## Crystals that contain hafnium screened for a wanted effective electron mass

The aim was to find, among 8 crystals that contain hafnium, a crystal with an effective electron mass of 1.012 mₑ within 0.020 mₑ. Calculations used PBE+U in SIESTA 5.4.2, one candidate after another. The crystal structures had been relaxed beforehand with r2SCAN.

Earlier calculations provide the band gap for all candidates. The table lists them.

<table>
<tr><th>candidate</th><th>structure</th><th>band gap (eV)</th></tr>
<tr><td>HfPbO3</td><td>cubic perovskite</td><td>2.454</td></tr>
<tr><td>ZrHf2GeO8</td><td>Pmm2</td><td>3.898</td></tr>
<tr><td>KScHf2O6</td><td>Pmm2</td><td>3.711</td></tr>
<tr><td>SrHfAl2O6</td><td>P4/mmm</td><td>2.159</td></tr>
<tr><td>SrHfAl2O6</td><td>I-42m</td><td>3.295</td></tr>
<tr><td>Ba3HfTi2O9</td><td>Amm2</td><td>2.865</td></tr>
<tr><td>ZrHf3O8</td><td>Immm</td><td>3.692</td></tr>
<tr><td>ZrHfTiGeO8</td><td>Pm</td><td>3.744</td></tr>
</table>

The choice of candidates followed a trend from earlier results for crystals that contain hafnium. In these, the band gap and the effective electron mass mostly rise together. HfPbO3 was calculated first. It gives 0.270 mₑ. The value is too low. The next candidate, ZrHfTiGeO8, has a larger band gap of 3.744 eV and gives 1.592 mₑ. The linear estimate for the band gap is 3.178 eV. Among those left, SrHfAl2O6 (I-42m) is closest, at 3.295 eV. Its value is 1.152 mₑ. The value is too high. The next candidate, Ba3HfTi2O9, has a smaller band gap of 2.865 eV and gives 0.853 mₑ. The search ended without a match. From the results so far and the search rule, the wanted crystal should have a band gap between 2.865 eV and 3.295 eV. None of the untried candidates lies in this range. The closest result was that of SrHfAl2O6 (I-42m), with 1.152 mₑ.